Search among crystals of space group Amm2 for a target volume per atom

Which of 8 crystals of space group Amm2 has a volume per atom of 11.0 Å³, within 0.2 Å³? The search answers this by calculating one candidate at a time with PBE in VASP 6.6.1. Each candidate appears below with its known mean atomic mass.

```
candidate    mean atomic mass (u)
Zr2HfPb3O9                     75
Ti3Co2NiSi3                    45
YPdC2                          55
Sc6Al3InN10                    30
Ga3Pt3BC                      102
TaCr2CN2                       54
Zr3HfSe8                       90
La3AlO6                        54
```

The choice of candidates is guided by earlier results. For crystals of space group Amm2, those with a higher mean atomic mass mostly have a larger volume per atom.

A first calculation for YPdC2 yields a volume per atom of 13.8 Å³.

The target is lower than this. A lower mean atomic mass is needed. Ti3Co2NiSi3, with 45 u, yields 13.0 Å³.

The result is too high. So the search turns to a lower mean atomic mass. The choice is Sc6Al3InN10, at 30 u. Its result is 10.9 Å³.

The target of 11.0 Å³ is reached within the tolerance. This crystal is the answer, found after three runs.